Calculations with rSCAN in GPAW were used to find, among 10 crystals of space group P4/mmm, one whose minimum direct gap is 3.75 eV, within 0.30 eV. One candidate was calculated at a time. Before these calculations, the structures were relaxed with PBE.

Known values of the mean atomic mass for all candidates are listed below.

```
candidate  mean atomic mass (u)
Ti2SnPbO6                 51.76
ZrHfO4                    55.62
NaSnBr2Cl                 67.39
CaMgF4                    23.40
CaPbF4                    53.88
NaSnIBr2                  85.68
CaCdF4                    38.08
CaZnF4                    30.24
K2IBr                     71.25
SrCaF4                    33.95
```

For crystals of space group P4/mmm, a higher mean atomic mass has been found in earlier results to go mostly with a smaller minimum direct gap. The choice was guided by this.

1. The search was started with CaPbF4, which gave 5.12 eV.
2. The result exceeded the target, and K2IBr, whose mean atomic mass was 71.25 u, was chosen for its higher mean atomic mass. It gave 3.95 eV.

The tolerance is met, so this is the crystal that was being looked for.